The task: find the biaxial strain in the (001) plane at which SiGeO4 (P-42_1m) has a minimum direct gap of 4.728 eV, give or take 0.020 eV. Each trial is an HSE06@PBE calculation run in GPAW. Keep in mind that the geometries come from an earlier relaxation with PBEsol. The available settings are limited to -1, 0, +1 and +2 %.

The first run, at +1 %, gives 4.840 eV. That is too high. From one run we cannot tell which way to go, so we try -1 % next. It gives 5.095 eV. Using a linear estimate through the last two points gives about +1.9 %. The nearest setting is +2 %, and there the value is 4.731 eV. We are within the tolerance now, and the search stops.